**A target density among crystals that contain tantalum**

Task: find, among 11 crystals that contain tantalum, a crystal whose density is 5.8 g/cm³ (tolerance 0.3 g/cm³). Method: AM05, program: SIESTA, one candidate per run.

The candidates, with their known mean atomic mass:

| candidate | structure | mean atomic mass (u) |
|---|---|---|
| ScTaO4 | C2/m | 48 |
| Sr2HfTaO6 | I4/m | 63 |
| HfTaNbC3 | Imm2 | 81 |
| TaNbO4 | Cmmm | 56 |
| Sc2TaNbO8 | Immm | 41 |
| TaNbC2 | P-6 | 74 |
| LiTaO3 | P4/mbm | 47 |
| Ta3VN2 | P3m1 | 104 |
| TaNb2SbC2S2 | Pmn2_1 | 72 |
| HfTa3C4 | Pm-3m | 96 |
| TaPb2SbO6 | Amm2 | 81 |

In earlier results for crystals that contain tantalum, the mean atomic mass and the density mostly rise together: a higher mean atomic mass, a higher density. This trend guides the search among the candidates.

For TaPb2SbO6, the first candidate, the calculated density is 8.4 g/cm³. Too high. Next is a crystal with a lower mean atomic mass, namely Sr2HfTaO6 (63 u), which gives 7.9 g/cm³. Too high, so a lower mean atomic mass is chosen: ScTaO4, at 48 u. Result: 5.9 g/cm³. The tolerance is met, and the search ends with this crystal.